Finding the right strain along [001] under uniaxial stress for a chosen density in NbAs (I4_1md)

The goal is a density of 8.047 g/cm³ for NbAs (I4_1md), give or take 0.006 g/cm³. The question is what strain along [001] under uniaxial stress gets there. We use PBEsol calculations in GPAW to find out. Runs were possible at a fixed set of settings only. These were 0, +1.2, +2.4 and +3.6 %.

The first run is at 0 %. It gives 8.133 g/cm³. The search tries +1.2 % next and gets 8.091 g/cm³. The reason for this choice is simple. The value was too high, and stretching a crystal usually lowers its density.

Fitting a straight line to the last two runs gives about +2.5 %. So the next run is at +2.4 %. It gives 8.049 g/cm³. This is close enough to the target of 8.047 g/cm³. The search stops after three runs.